Among 10 crystals that contain barium, we search for one with a shear modulus of 36.46 GPa within 3.00 GPa. Candidates are computed one by one using PBE in GPAW.

From earlier calculations, the formation energy of every candidate is already known and is given in the following table.

| candidate | structure | formation energy (eV/atom) |
|---|---|---|
| BaMgTe4 | P2_1/c | −0.82 |
| BaRuO3 | cubic perovskite | −1.72 |
| BaMoGeO6 | P312 | −2.13 |
| Ba4Se3S | Pm-3m | −2.06 |
| Ba2TiSnO6 | Fm-3m | −2.62 |
| Ba2ZrSnO6 | P4/mmm | −2.75 |
| Ba2ZrHfO6 | P4/mmm | −3.30 |
| BaSrHfTiO6 | F-43m | −3.19 |
| BaPb3Te4 | Pm-3m | −0.71 |
| Ba2NbBiO6 | Fm-3m | −2.44 |

For crystals that contain barium, earlier results show that a higher formation energy mostly goes with a lower shear modulus. This trend guides the choice of the next candidate.

The calculation for Ba4Se3S comes first and returns 22.21 GPa. Next is Ba2NbBiO6, whose formation energy of −2.44 eV/atom is lower. Its result is 52.79 GPa. Following a straight line through the last two results points to a formation energy of roughly −2.24 eV/atom. The nearest candidate, BaMoGeO6 with −2.13 eV/atom, gives 34.49 GPa. With this, the crystal sought is found after three runs.